The search covers 13 crystals that contain aluminium, looking for a mean nearest-neighbour distance of 2.508 Å give or take 0.030 Å. Each candidate is calculated in turn, with PBEsol in Quantum ESPRESSO. Known in advance for every candidate is its mean atomic mass, given here.

```
candidate     structure  mean atomic mass (u)
AlGa5N6            P3m1                 38.30
AlInPBr              Pm                 63.17
AlSbP2             P3m1                 52.67
ScAl4Ni3          Im-3m                 41.12
Al2Co3Mo         P4/mmm                 54.45
LaAlCu2O4          C2/m                 44.62
AlGaSbN            Pmm2                 58.12
InAlSb2             R3m                 96.33
Al4CuIr5         P4/mmm                113.26
LiAlTe2             R3m                 72.28
Al2Cd3O6            R3m                 44.29
Al3Ga3Sb4As2       Pmm2                 77.25
LiAlAgAu          F-43m                 84.69
```

In earlier results for crystals that contain aluminium, the mean nearest-neighbour distance was mostly larger where the mean atomic mass was higher. This rule, limited to crystals that contain aluminium, informs the selection. The search starts with LaAlCu2O4, whose mean nearest-neighbour distance comes out at 1.890 Å. The result falls short. Choosing a higher mean atomic mass leads to InAlSb2 (96.33 u), which gives 2.700 Å. Linear estimate from the last two results: a mean atomic mass of about 84.07 u. The closest remaining candidate is LiAlAgAu, at 84.69 u. It gives 2.723 Å. Against the rule of thumb, LiAlAgAu ends up further from the target. Clearly mean atomic mass is not the only factor. The search goes on. Since the value is too high, AlInPBr is chosen for its lower mean atomic mass of 63.17 u. Its result is 2.508 Å. Having found the crystal that meets the target, the search stops after four runs.